The aim is to find the biaxial strain in the (0001) plane that brings the volume per atom of HfNCl (R-3m) to 16.54 Å³, within 0.02 Å³. We answer this with PET-OMAD-S+D3(BJ) in UPET. The available settings are limited to 0, +0.8, +1.6 and +2.4 %.

The first run, at +0.8 %, gives 16.22 Å³. The current value is too low. Since stretching a crystal usually gives it more volume, the next run uses +2.4 % and gives 16.55 Å³. This satisfies the tolerance, and the search concludes.